Which strain along [010] under uniaxial stress brings the density of FeCo (C2/m) to 8.311 g/cm³, within 0.006 g/cm³? Calculations with EAM, carried out in LAMMPS 22 Jul 2025, settle this. The available runs are limited to 0, +1.5, +3 and +4.5 %.

The search starts at 0 %, where the value is 8.390 g/cm³.

The value so far is too high. It is known that stretching a crystal usually lowers its density. The next setting is therefore +1.5 %, on the side this points to. It gives 8.350 g/cm³.

A linear estimate from the last two runs puts the target near +3.0 %. We run at +3 %, the closest available setting, and obtain 8.311 g/cm³.

This lies within the tolerance. The search ends here.